The task is to pick, from 9 crystals of space group Pbam, a crystal whose mean nearest-neighbour distance is 2.300 Å, give or take 0.020 Å. Each candidate is calculated in turn with PBE, using GPAW 26.7.0.

Before we start, it helps to look at the known mean atomic mass of each candidate, listed below.

| candidate | mean atomic mass (u) |
|---|---|
| Ta2S5 | 74.60 |
| Nb2S5 | 49.44 |
| Se | 78.97 |
| Cd2SnO4 | 58.22 |
| Ta2O5 | 63.13 |
| Nb2O5 | 37.97 |
| S | 32.06 |
| Sr2HfO4 | 59.68 |
| KCO2 | 20.78 |

Earlier results for crystals of space group Pbam show that those with a higher mean atomic mass mostly have a larger mean nearest-neighbour distance as well. We can use this to guide our choice among the candidates.

We begin the search with S. The result is 1.998 Å. Since the value is too low, a crystal with a higher mean atomic mass is chosen next. This is Cd2SnO4, with 58.22 u, and it gives 2.152 Å. Too low. So the next pick has a higher mean atomic mass. Ta2S5, with 74.60 u, gives 2.305 Å. This lies close enough to 2.300 Å, so the search ends with this crystal after three runs.